# A crystal with a chosen minimum direct gap from among crystals that contain indium

Using FLEUR with PBEsol, we calculate the minimum direct gap of 9 crystals that contain indium, one at a time, until one reaches 0.16 eV within 0.02 eV. We used structures previously relaxed at the PBE level. For all candidates, the mean atomic mass is known in advance:

```json
[
  {"candidate": "Sc3InN4 (I4/mmm)", "mean atomic mass (u)": 38},
  {"candidate": "AlInSbP (Pmm2)", "mean atomic mass (u)": 74},
  {"candidate": "AlInAsP (Pmm2)", "mean atomic mass (u)": 62},
  {"candidate": "InS (I4/mcm)", "mean atomic mass (u)": 73},
  {"candidate": "Al2GaInN4 (P-42m)", "mean atomic mass (u)": 37},
  {"candidate": "Al2InAs3 (P3m1)", "mean atomic mass (u)": 66},
  {"candidate": "Ca3In2N4 (C2/c)", "mean atomic mass (u)": 45},
  {"candidate": "ScInN2 (P4/nmm)", "mean atomic mass (u)": 47},
  {"candidate": "Sc7InN8 (P2/m)", "mean atomic mass (u)": 34}
]
```

For crystals that contain indium, earlier results suggest that the minimum direct gap is mostly smaller where the mean atomic mass is higher, and the search follows this trend.

Our first calculation, for ScInN2, yields 0.57 eV.

The result is above the target. Next is Al2InAs3, with a higher mean atomic mass of 66 u, giving 0.58 eV.

Against expectation, Al2InAs3 moved the result away from the target. The mean atomic mass is clearly only part of the picture, and we continue. To bring the value down, the search moves to a higher mean atomic mass and takes AlInSbP (74 u), which gives 0.16 eV.

This crystal is the one we were looking for, and the search ends here after three runs.